# Selection of elemental crystals by entropy at 298 K

Which of 13 elemental crystals has an entropy at 298 K of 35 J/(K·mol of atoms), within 1 J/(K·mol of atoms)? The entropy at 298 K is calculated for one candidate at a time with PET-OMAD-S in UPET 0.3.1. Earlier calculations provide these values of the volume per atom:

```json
[
  {"candidate": "Pb", "structure": "hcp", "volume per atom (Å³)": 30.0},
  {"candidate": "Ge", "structure": "diamond", "volume per atom (Å³)": 22.8},
  {"candidate": "Ir", "structure": "hcp", "volume per atom (Å³)": 14.0},
  {"candidate": "Sr", "structure": "hcp", "volume per atom (Å³)": 52.1},
  {"candidate": "Zr", "structure": "hcp", "volume per atom (Å³)": 22.5},
  {"candidate": "Tc", "structure": "hcp", "volume per atom (Å³)": 14.0},
  {"candidate": "Lu", "structure": "hcp", "volume per atom (Å³)": 27.0},
  {"candidate": "Rh", "structure": "R-3m", "volume per atom (Å³)": 13.5},
  {"candidate": "Tc", "structure": "fcc", "volume per atom (Å³)": 14.1},
  {"candidate": "Mg", "structure": "hcp", "volume per atom (Å³)": 22.4},
  {"candidate": "Cr", "structure": "bcc", "volume per atom (Å³)": 11.1},
  {"candidate": "Re", "structure": "fcc", "volume per atom (Å³)": 14.6},
  {"candidate": "Hf", "structure": "hcp", "volume per atom (Å³)": 21.7}
]
```

Within elemental crystals, the entropy at 298 K is mostly higher where the volume per atom is larger. Earlier results show this trend. It guides which candidate comes next.

1. The first candidate is Pb. Its entropy at 298 K comes out at 66 J/(K·mol of atoms).
2. This is too high. A crystal with a smaller volume per atom is next: Cr, with 11.1 Å³. It gives 23 J/(K·mol of atoms).
3. A linear estimate from the last two results gives a volume per atom of about 16.4 Å³. The closest remaining candidate is Re, at 14.6 Å³. The result is 39 J/(K·mol of atoms).
4. A straight line through the last two results puts the target at a volume per atom of about 13.7 Å³. Of the candidates left, Rh comes nearest, with 13.5 Å³. It gives 30 J/(K·mol of atoms).
5. Below the target. The search turns to Tc (fcc), whose volume per atom is 14.1 Å³, a larger value. Its result is 36 J/(K·mol of atoms).

The crystal meets the target. No further candidates are needed.